Search for the biaxial strain in the (010) plane that gives TaNb5AsP5 (Cm) a target mean nearest-neighbour distance

The search concerns TaNb5AsP5 (Cm): which biaxial strain in the (010) plane gives a mean nearest-neighbour distance of 2.5501 Å, within 0.0008 Å? It is carried out with PET-MAD-S 1.6 in UPET. Only the settings 0, +0.75, +1.5 and +2.25 % can be used for runs.

First, 0 % is tried, giving 2.5439 Å. So far the result is too low. It is known that stretching a crystal usually moves its atoms apart. The next setting was therefore +0.75 %, which gave 2.5497 Å. With this, the target of 2.5501 Å is matched within the tolerance. The search ends here.